# MnIn2SnTe4 (I-42m): biaxial strain in the (001) plane required for a given density

Task: find the biaxial strain in the (001) plane at which the density of MnIn2SnTe4 (I-42m) reaches 6.51 g/cm³, within 0.01 g/cm³. Calculations use PBEsol in VASP 6.6.1. Runs can only be made at the following settings: -1.6, -0.8, 0, +0.8 and +1.6 %.

The first run, at −0.8 %, gives 6.57 g/cm³.

Status: the value is too high. It is known that stretching a crystal usually lowers its density. Setting 0 % lies on the side this indicates, and its result is 6.51 g/cm³.

This is within tolerance of the target, and the search ends.